**Searching crystals that contain platinum for a wanted maximum atomic spin moment**

Which of 11 crystals that contain platinum has a maximum atomic spin moment of 1.344 μB, within 0.100 μB? To find out, we calculate the maximum atomic spin moment with PBEsol in GPAW, one candidate at a time. Keep in mind that a different method, PBE, was used to relax the crystal structures before these calculations were done. Before starting, it helps to look at the density of states near the Fermi level of the candidates, which earlier calculations have already provided.

```
candidate,structure,DOS within 0.2 eV of the Fermi level (states/eV per atom)
Fe2Ni5Pt,Pmmm,0.8
AlFeNiPt,F-43m,1.0
Fe2Ni3Pt3,P-4m2,0.8
NiPt,R-3m,1.6
MnInPt,P6_3/mmc,0.6
MnFePt6,P4/mmm,0.8
GaNiPtRe,F-43m,1.2
MnFePt2,Pmmm,0.9
VPt3,Cu3Au type,1.1
FeNi4Pd2Pt,P4mm,1.2
Ni2Pt,CdI2 type,1.6
```

For crystals that contain platinum, earlier results show that the density of states near the Fermi level and the maximum atomic spin moment mostly move in opposite directions, so that a higher density of states near the Fermi level goes with a smaller maximum atomic spin moment. We used this trend to pick the next candidate.

First we calculate AlFeNiPt, which gives 2.860 μB.

The result is above the target. Following the rule of thumb, we turn to a higher density of states near the Fermi level and try GaNiPtRe (1.2 states/eV per atom), which gives 0.000 μB.

If the result changes linearly with the density of states near the Fermi level through the last two points, the target lies at about 1.1 states/eV per atom. We therefore take VPt3, whose density of states near the Fermi level of 1.1 states/eV per atom is the closest left, and get 1.365 μB.

This crystal fulfils the target of 1.344 μB. It is the one we were looking for, found after three runs.